At what biaxial strain in its plane does Pb2SeS (single layer) arrive at a mean nearest-neighbour distance of 2.719 Å, give or take 0.001 Å? The search below answers this with PBEsol calculations in VASP. Runs are available at -1.6, -0.8, 0, +0.8 and +1.6 % and at no other settings.

Starting at 0 %, the calculation returns 2.728 Å. This result is above the target, and one run alone cannot show which way the setting should move, so the next run is made at -0.8 %, giving 2.733 Å.

A linear estimate from the last two runs points to roughly +1.44 %, so the next run uses the nearest available setting, +1.6 %, and yields 2.719 Å. That falls inside the tolerance, which brings the search to a close.